The question to be answered is at which share of Zr replaced by Hf the lattice parameter c of ZrC (rock salt) reaches 4.625 Å, within 0.003 Å. It is answered by calculations with PBEsol in VASP 6.6.1. Only a limited set of settings is available for the calculations, namely 0, 33.3, 66.7 and 100 %.

The search is begun at 100 %, where 4.603 Å is found.
At the first setting, which lies at one end of those available, the value is too low. It follows that the next candidate is 66.7 %. This run gives 4.625 Å.
This is within the tolerance, and the search is ended.